The question is which share of Y replaced by Ti gives Y3AlN4 (P-43m) a mean nearest-neighbour distance of 2.08 Å, with a tolerance of 0.01 Å. Runs with PBEsol in VASP settle it. The calculations cover only the settings 0, 33.3, 66.7 and 100 %.

We begin at 33.3 % and obtain 2.04 Å. We are below the target but cannot yet tell which way to move, so we calculate at 0 % as well. This gives 2.08 Å. Here the result reaches the target of 2.08 Å within the tolerance, and the search ends.